### A target density: choosing among crystals with the rock-salt structure that contain oxygen

Which of 11 crystals with the rock-salt structure that contain oxygen has a density of 4.9 g/cm³, within 0.3 g/cm³? We calculate the density for one candidate at a time, with SevenNet-0 in SevenNet. Here are the candidates with their known mean atomic mass:

<table>
<tr><th>candidate</th><th>mean atomic mass (u)</th></tr>
<tr><td>YbO</td><td>95</td></tr>
<tr><td>CeO</td><td>78</td></tr>
<tr><td>CaO</td><td>28</td></tr>
<tr><td>SnO</td><td>67</td></tr>
<tr><td>MnO</td><td>35</td></tr>
<tr><td>BaO</td><td>77</td></tr>
<tr><td>ZnO</td><td>41</td></tr>
<tr><td>MgO</td><td>20</td></tr>
<tr><td>CdO</td><td>64</td></tr>
<tr><td>PbO</td><td>112</td></tr>
<tr><td>SrO</td><td>52</td></tr>
</table>

Earlier results for crystals with the rock-salt structure that contain oxygen show that those with a higher mean atomic mass mostly have a higher density. We use this to guide the choice.

Candidate one is SnO, and its density is 6.7 g/cm³. To come down, we choose SrO, whose mean atomic mass is lower, at 52 u. Its result is 4.9 g/cm³. This crystal meets the target within the tolerance, and the search ends after two runs.